This entry records a search for the pressure that brings the product of resistivity and mean free path of AlRu (CsCl type) to 5.455 ×10⁻¹⁶ Ω m², with a tolerance of 0.008 ×10⁻¹⁶ Ω m². Each run uses r2SCAN in the unnamed plane-wave code. The settings open to calculation are limited to 0, 2.5, 5 and 10 GPa.

At 0 GPa, the first calculation gives 5.542 ×10⁻¹⁶ Ω m². A value above the target from the first run, taken at an end of the range, leaves only one direction open. Next in that direction is 2.5 GPa, with a result of 5.500 ×10⁻¹⁶ Ω m². The last two runs, joined by a straight line, reach the target at approximately 5.2 GPa. The next run is therefore at 5 GPa, which gives 5.460 ×10⁻¹⁶ Ω m². As this is within the tolerance around the target, the search ends.